## Determination of the biaxial strain in the (001) plane that yields a prescribed density in P4Se3S3 (Cm)

The aim is a density of 3.961 g/cm³ for P4Se3S3 (Cm), with a tolerance of 0.010 g/cm³. The required biaxial strain in the (001) plane is located by a series of PBE+D3(BJ) calculations in GPAW. The settings considered here are restricted to -2.4, -1.2, 0, +1.2 and +2.4 %.

The search is begun at 0 %, where 3.822 g/cm³ is found. It is known that stretching a crystal usually lowers its density. With the current value too low, the calculation was therefore repeated at -1.2 %, which yielded 3.893 g/cm³. A straight line through the last two runs reaches the target at about -2.3 %. The nearest available setting, -2.4 %, gives 3.967 g/cm³. This lies within the tolerance, and the search was concluded after three runs.

The calculations are summarised below in the order of their execution.

| strain (%) | density (g/cm³) |
|---|---|
| 0 | 3.822 |
| -1.2 | 3.893 |
| -2.4 | 3.967 |